### Matching a wanted minimum direct gap among crystals with the fluorite structure

Can one of 15 crystals with the fluorite structure reach a minimum direct gap of 7.957 eV? A match within 0.300 eV counts. We test candidates one after another with G0W0@PBE, run in VASP. The crystal structures were relaxed beforehand with a different method, PBE.

The mean atomic mass of every candidate is already known. The table lists it.

| candidate | mean atomic mass (u) |
|---|---|
| ZrO2 | 41.1 |
| SrBr2 | 82.5 |
| SrI2 | 113.8 |
| TiO2 | 26.6 |
| BaF2 | 58.4 |
| BaBr2 | 99.0 |
| CaF2 | 26.0 |
| SrCl2 | 52.8 |
| BeF2 | 15.7 |
| CdF2 | 50.1 |
| HgF2 | 79.5 |
| SrF2 | 41.9 |
| BaCl2 | 69.4 |
| PbF2 | 81.7 |
| MgF2 | 20.8 |

Earlier results give a useful hint, at least for crystals with the fluorite structure. The mean atomic masses and minimum direct gaps mostly move in opposite directions. So a candidate with a higher mean atomic mass likely has a smaller minimum direct gap.

First up is PbF2, with a minimum direct gap of 6.516 eV.

That falls short. Next is BaCl2, whose mean atomic mass is lower at 69.4 u. The calculation yields 7.875 eV.

So the search has found its crystal. It took two runs.